The target here is a volume per atom of 12.451 Å³ for BaYCu2O5 (P4/mmm), accepted within 0.010 Å³. Runs at different values of the biaxial strain in the (001) plane are calculated with PBE in VASP 6.6.1 until one meets it. Only the settings -2.25, -1.5, -0.75 and 0 % can be computed.

At 0 %, the first calculation gives 12.729 Å³. The current result is too high. Since stretching a crystal usually gives it more volume, the next setting is chosen on the side that corrects this, which is -1.5 %. It gives 12.536 Å³. A straight line through the last two runs reaches the target at about -2.16 %. The nearest available setting is -2.25 %, which gives 12.454 Å³. This value matches 12.451 Å³ within the tolerance, which ends the search.